We look for a maximum atomic spin moment of 2.072 μB, within 0.100 μB, among 8 films with (110) faces. One crystal is calculated at a time. The method is PBE, and the program is GPAW.

Previously calculated values of the density of states near the Fermi level are shown below. Each row is one candidate.

```
candidate      crystal structure                    film  DOS within 0.2 eV of the Fermi level (states/eV per atom)
FeNi2Pt(110)                Pmmm                   6.4 Å                                                        1.0
MnPtSb(110)         half-Heusler                   4.4 Å                                                        0.7
Co2RhRu(110)              P4/mmm                   5.6 Å                                                        2.1
Mn2CoO3(110)                   –  9 Å, Co at the surface                                                        0.6
Mn3Si(110)                 Fm-3m                   6.0 Å                                                        1.2
CoPt(110)                 P4/mmm                   9.5 Å                                                        1.4
CoNi3B2(110)                Fmm2                   3.6 Å                                                        0.9
ScTaFeCo(110)               P4mm                   4.3 Å                                                        1.1
```

Candidates are chosen with one trend in mind. In earlier results for films with (110) faces, those with a higher density of states near the Fermi level mostly show a smaller maximum atomic spin moment.

1. For Mn2CoO3(110), the first candidate, the maximum atomic spin moment is 4.123 μB.
2. The value is too high. The next crystal, CoPt(110), has a higher density of states near the Fermi level of 1.4 states/eV per atom. The result is 2.066 μB.

The search is complete after two runs. This crystal meets the target.